# Finding the share of Ti replaced by Hf that gives TiTe (WC type) a set mean nearest-neighbour distance

The share of Ti replaced by Hf is sought at which the mean nearest-neighbour distance of TiTe (WC type) comes to 2.783 Å (tolerance 0.005 Å). Method: r2SCAN+rVV10+SOC in the unnamed plane-wave code. The search is restricted to the settings 0, 33.3, 50, 83.3 and 100 %.

The first run, at 33.3 %, gives 2.810 Å. This is too high. To find the direction, a second run at 83.3 % gives 2.853 Å. A straight line through the last two runs reaches the target near 2 %. The nearest available setting, 0 %, gives 2.783 Å. This lies within the tolerance. Done after three runs.